To find the pressure that gives ZrTiSi2 (Pmn2_1) a volume per atom of 15.8 Å³ within 0.1 Å³, I ran a series of PET-OMat-S calculations with UPET. I could run the calculations only at the following settings: 0, 2.5, 5 and 7.5 GPa.

The starting point was 0 GPa, where the value came out as 16.4 Å³. It is known that pressure lowers the volume per atom. Because the current value was too high, this pointed to 5 GPa as the next setting, and the run there gave 15.8 Å³. This is within the tolerance, so the search ended there after two runs.